### Screening crystals that contain lead for a given effective electron mass

The aim is to find, among 10 crystals that contain lead, one with an effective electron mass of 0.76 mₑ to within 0.02 mₑ. Each candidate is calculated in turn with PBEsol in GPAW. The crystal structures had been relaxed with PBE before these calculations. Below is the band gap of each candidate, as obtained in earlier calculations.

```json
[
  {"candidate": "Si2PbN4 (I-42d)", "band gap (eV)": 0.805},
  {"candidate": "Zn3PbTe4 (P3m1)", "band gap (eV)": 0.732},
  {"candidate": "SnPbO3 (C2/m)", "band gap (eV)": 1.211},
  {"candidate": "CsPbI2Cl (Pmmm)", "band gap (eV)": 2.271},
  {"candidate": "MgPbSeS (R3m)", "band gap (eV)": 0.712},
  {"candidate": "PbBrF (P4/nmm)", "band gap (eV)": 2.514},
  {"candidate": "Sr2HfPbO6 (P4/mmm)", "band gap (eV)": 0.575},
  {"candidate": "WMoPb4O10 (Cm)", "band gap (eV)": 2.946},
  {"candidate": "Ca2SnPbO6 (Pmm2)", "band gap (eV)": 0.352},
  {"candidate": "CsPbI3 (P4/mbm)", "band gap (eV)": 1.469}
]
```

The choice is guided by earlier results for crystals that contain lead: where the band gap is larger, the effective electron mass is mostly larger as well.

The first result, for Ca2SnPbO6, is 0.16 mₑ. The value is short of the target, so we pick CsPbI2Cl, whose band gap is larger at 2.271 eV. The calculation gives 0.75 mₑ. This is within the tolerance, so this crystal is the one sought.